The share of Pt replaced by Zn at which NiPt3 (Cu3Au type) reaches the wanted lattice parameter a

Our aim was to tune the share of Pt replaced by Zn until the lattice parameter a of NiPt3 (Cu3Au type) came within 0.001 Å of 3.825 Å. All runs were done in the unnamed plane-wave code with PBEsol. Only the settings 0, 4.17, 8.33 and 16.67 % were possible for the runs.

The run at 16.67 % comes out at 3.800 Å. The value from the first run, at the extreme setting, was too low. With only one direction left to go, we moved on to 4.17 %. This run gave 3.819 Å. A straight line through the last two runs reaches the target at about 0.2 %. The nearest setting we can use is 0 %, and it gives 3.825 Å. We stopped here, since this result is within the tolerance. In total the search took three runs.

All of the runs described so far are summarised in the table below, in the order in which they were made.

<table>
<tr><th>share replaced (%)</th><th>a (Å)</th></tr>
<tr><td>16.67</td><td>3.800</td></tr>
<tr><td>4.17</td><td>3.819</td></tr>
<tr><td>0</td><td>3.825</td></tr>
</table>